# Finding the biaxial strain in the (001) plane that gives HfP2S6 (Fdd2) the wanted volume per atom

We want to find the biaxial strain in the (001) plane at which HfP2S6 (Fdd2) has a volume per atom of 26.97 Å³, within 0.04 Å³. The runs are done with r2SCAN in VASP. Keep in mind that calculations are available only at -1, -0.5, 0, +0.5 and +1 %, so the answer has to be one of these settings.

At 0 %, the first calculation yields 27.41 Å³. So far the result is too high. Recall that stretching a crystal usually gives it more volume. Following that, we try -0.5 % next and obtain 27.19 Å³. A linear estimate from the last two points puts the target near -1.00 %. We take the closest setting, -1 %, and obtain 26.97 Å³. That is within the tolerance, which ends the search after three runs.